Screening of crystals of space group Cm that contain selenium for a chosen value of the density

Among 12 crystals of space group Cm that contain selenium, I look for a density of 5.4 g/cm³ within 0.1 g/cm³. Each candidate is calculated in turn with PET-OMat-S in UPET 0.3.1. I use the known mean atomic mass of the candidates, given below, to guide the search.

| candidate | mean atomic mass (u) |
|---|---|
| Ba4Y2ScInSe10 | 93.1 |
| Cd5SeS4 | 76.9 |
| CaMg3Se4 | 53.6 |
| ZrSeS | 67.4 |
| Zn4CdTe2Se2S | 81.9 |
| Cd4TeSe3 | 101.8 |
| SbAs3Te5Se | 106.3 |
| Zn2CdSe2S | 72.2 |
| Sn4Se3S5 | 72.7 |
| Al4TeSe2S | 53.2 |
| CaMnSeS | 51.5 |
| ZnCdSn3Se5 | 92.9 |

Among crystals of space group Cm that contain selenium, a higher mean atomic mass has mostly gone with a higher density in earlier results, and I rely on this to choose among the candidates.

1. Zn4CdTe2Se2S is calculated first and gives 5.2 g/cm³.
2. With the result below the target, I move to Ba4Y2ScInSe10, whose mean atomic mass of 93.1 u is higher. The calculation gives 5.0 g/cm³.
3. Ba4Y2ScInSe10 does not follow the rule of thumb, indicating that factors other than the mean atomic mass also count. Since the value is too low, the next candidate should have a higher mean atomic mass. I take Cd4TeSe3 (101.8 u), which yields 5.4 g/cm³.

This crystal matches the target of 5.4 g/cm³ within the tolerance, so it is the one I was looking for. The search took three runs.